Using r2SCAN in VASP 6.6.1, we look for the pressure at which Ta3W2C5 (R-3m) has a lattice parameter a of 3.120 Å, give or take 0.001 Å. Runs are limited to 0, 2, 4 and 6 GPa, and no other setting can be chosen.

Our first setting is 0 GPa. The result is 3.131 Å. So far the result is too high, and pressure usually shortens the lattice parameters. The search therefore moves to 4 GPa, on the side that corrects this, and obtains 3.119 Å. That is close enough to 3.120 Å to fall within the tolerance, and the search stops after two runs. An interpolation between the runs puts the exact value of 3.120 Å at about 3.67 GPa.